Calculations with r2SCAN in the unnamed code were used to find the share of Ga replaced by In that brought the band gap of GaN (wurtzite) to 0.49 eV, within 0.10 eV. The runs were limited to 0, 12.5, 50 and 75 %. No other settings were possible.

The first run, at 0 %, gave 2.35 eV. The first run had used a setting at one end of the range, and its result was too high. Only settings on one side were left, so 50 % came next. It gave 0.85 eV. Since the last step had not gone far enough, the next run went further, to 75 %, and gave 0.42 eV. That met the target within the tolerance. The search was closed after three runs.